### Adjusting the pressure to reach a target lattice parameter a in GeBi2Te2S2 (Imm2)

At which pressure does the lattice parameter a of GeBi2Te2S2 (Imm2) reach 5.68 Å? We allow a tolerance of 0.01 Å and find the answer with PBE calculations in VASP. The settings available to us are limited to 0, 1.5, 3 and 6 GPa, so the search has to stay within these values.

As a starting point we choose 0 GPa, and the calculation gives 5.76 Å. At this point the result is too high. Here a basic fact helps us: pressure usually shortens the lattice parameters. Following it, we choose 3 GPa for the next run and obtain 5.68 Å. We have reached 5.68 Å within the tolerance, and the search ends here.